Search among crystals that contain vanadium for a target minimum direct gap

Using SIESTA 5.4.2 and PBE, the minimum direct gap is calculated for candidates from a set of 10 crystals that contain vanadium, one at a time, until a value within 0.1 eV of 1.2 eV is found. The mean nearest-neighbour distance of each candidate, known from earlier calculations, is listed below.

```json
[
  {"candidate": "LuVO4 (I4_1/amd)", "mean nearest-neighbour distance (Å)": 1.815},
  {"candidate": "NaVO3 (C2/c)", "mean nearest-neighbour distance (Å)": 1.833},
  {"candidate": "Ta3VO10 (Pm)", "mean nearest-neighbour distance (Å)": 1.853},
  {"candidate": "V2MnCoBi2 (R3m)", "mean nearest-neighbour distance (Å)": 2.495},
  {"candidate": "V2MnCoSb2 (R3m)", "mean nearest-neighbour distance (Å)": 2.481},
  {"candidate": "VInO4 (I4_1/amd)", "mean nearest-neighbour distance (Å)": 1.803},
  {"candidate": "VAg3O4 (C2/c)", "mean nearest-neighbour distance (Å)": 1.935},
  {"candidate": "TaNbV2O10 (Pm)", "mean nearest-neighbour distance (Å)": 1.787},
  {"candidate": "Na3VP2Cl2 (Fmm2)", "mean nearest-neighbour distance (Å)": 2.443},
  {"candidate": "Ba2VBiO6 (I4/m)", "mean nearest-neighbour distance (Å)": 2.136}
]
```

Selection rule, valid for crystals that contain vanadium: a larger mean nearest-neighbour distance mostly indicates a smaller minimum direct gap, according to earlier results.

For LuVO4, the first crystal calculated, the minimum direct gap comes out as 2.8 eV. Above target. Selecting a larger mean nearest-neighbour distance: Na3VP2Cl2, mean nearest-neighbour distance 2.443 Å, result 0.6 eV. Below target. Selecting a smaller mean nearest-neighbour distance: Ba2VBiO6, mean nearest-neighbour distance 2.136 Å, result 1.2 eV. This crystal is the one sought, and the search ends.